### Tuning the mean nearest-neighbour distance of Si7C (P-43m) by biaxial strain in the (001) plane

For Si7C (P-43m), we search for the biaxial strain in the (001) plane that gives a mean nearest-neighbour distance of 2.1142 Å within 0.0007 Å. The runs use CHGNet 0.3.0 in the chgnet package. Calculations are available only at -4.5, -3, -1.5 and 0 %.

The search begins at -3 %, with a result of 2.1039 Å. The value so far is too low. Since stretching a crystal usually moves its atoms apart, the next run uses 0 %. It gives 2.1140 Å. The target is reached within the tolerance. In total, two runs were made.